The task is to find, among 11 crystals of space group P4/mmm that contain molybdenum, a crystal whose elastic constant C33 is 253.6 GPa, within 10.0 GPa. Each candidate is calculated in turn with PET-MAD-S 1.6 as implemented in UPET.

Earlier calculations provide the formation energy for every candidate. These values are collected below.

| candidate | formation energy (eV/atom) |
|---|---|
| Al5AgWMo | −0.067 |
| NbMo3 | −0.058 |
| NbMoC2 | −0.280 |
| NbMoN2 | −0.630 |
| VMoC2 | −0.231 |
| TaNb2Mo3 | −0.135 |
| TaMoC2 | −0.310 |
| HfMoC2 | −0.494 |
| Ti2TaMo3 | −0.112 |
| PtRhMo6 | 0.044 |
| ZrMoC2 | −0.423 |

Earlier results for crystals of space group P4/mmm that contain molybdenum show that those with a higher formation energy mostly have a lower elastic constant C33. This tendency guides the choice among the candidates. The first candidate is ZrMoC2, with an elastic constant C33 of 542.7 GPa. This is too high, so a crystal with a higher formation energy comes next: Al5AgWMo, whose formation energy is −0.067 eV/atom. It gives 249.0 GPa. This value agrees with the target of 253.6 GPa within the tolerance, so this crystal is the one looked for.